The task is to find, among 9 crystals that contain antimony, a crystal whose band gap is 1.63 eV within 0.03 eV. Each candidate is computed in turn with r2SCANh in VASP. The crystal structures used here had previously been relaxed with HSE06. Already available for each candidate is its mean atomic mass, as listed here.

| candidate | structure | mean atomic mass (u) |
|---|---|---|
| Ga3Sb2As5 | Imm2 | 82.7 |
| CuAgSb2S4 | Pmn2_1 | 67.9 |
| AlCdSbTe | R3m | 97.2 |
| AlGa2Cd3Sb3Te3 | Cm | 104.3 |
| MgSnSbP | I2_12_12_1 | 73.9 |
| CuSbS2 | Pnma | 62.4 |
| CuAg3Sb4S8 | Pm | 70.7 |
| SbNO | I2_12_12_1 | 50.6 |
| AgSbS2 | Pnma | 73.4 |

For crystals that contain antimony, a higher mean atomic mass mostly goes with a smaller band gap, as earlier results show. We use this to choose.

A first calculation on Ga3Sb2As5 returns 1.20 eV. To bring the value up, the next candidate has a lower mean atomic mass: CuAgSb2S4 (67.9 u). It returns 1.62 eV. This is the crystal we were looking for, so the search ends.